We sought to identify which of 13 films that contain germanium has a work function of 4.192 eV, to within 0.030 eV, by calculating the work function of one candidate at a time with r2SCAN in VASP.

Earlier calculations provide the mean nearest-neighbour distance of each candidate. These are collected in the following table.

\begin{tabular}{lrrr}
\hline
candidate & crystal structure & film & mean nearest-neighbour distance (Å) \\
\hline
In2Ge(110) & antifluorite & 9.5 Å & 2.9103 \\
TiGe2(001) & Fddd & 13.1 Å & 2.6140 \\
TiPdGe(10-10) & P-62m & 7.6 Å & 2.5463 \\
Ge3C2(110) & Imm2 & 4.9 Å & 1.9944 \\
Si2GeC(110) & I-42d & 7.0 Å & 1.9778 \\
CaSiGe(11-20) & R3m & 7.8 Å & 2.5833 \\
NbWGe4(100) & C2/m & 12.5 Å & 2.6779 \\
RhGe(001) & Pnma & 12.9 Å & 2.4493 \\
Cu2GeSe3(010) & Imm2 & 17.5 Å & 2.3611 \\
Ni2SiGe(010) & Pmc2\_1 & 11.3 Å & 2.2803 \\
Ni3Ge(111) & Cu3Au type & 4.1 Å & 2.4399 \\
CoGe(001) & P2\_13 & 9.3 Å & 2.3389 \\
Pd6Si2Ge(10-10) & P-62m & 5.7 Å & 2.3909 \\
\hline
\end{tabular}

In previous work on films that contain germanium, crystals with a larger mean nearest-neighbour distance were found for the most part to have a smaller work function. This observation informed the order in which candidates were examined. The initial candidate was Ni3Ge(111), whose work function came out at 4.914 eV. Since the value was too high, In2Ge(110) was calculated next, its mean nearest-neighbour distance of 2.9103 Å being larger. The result was 4.176 eV. This crystal thus satisfies the target of 4.192 eV and concludes the search.